Calculations with LDA in CP2K were made to find at which thickness of a film with (110) faces the electron affinity of ScAlN2 (P4/mmm) would come to 2.915 eV, with a tolerance of 0.020 eV. Before these calculations, the structures had been relaxed with a different method, r2SCAN. Only the settings 6.4, 10.7, 15 and 19.3 Å were open to calculation.

A first run was made at 19.3 Å. It gave 3.014 eV. The first run used the extreme setting at one end of the available range, and its value was already too high. Only settings on one side of it could therefore bring the value down, and the next run used 15 Å, which gave 2.906 eV. This lay within the tolerance of the target, and the search ended there after two runs.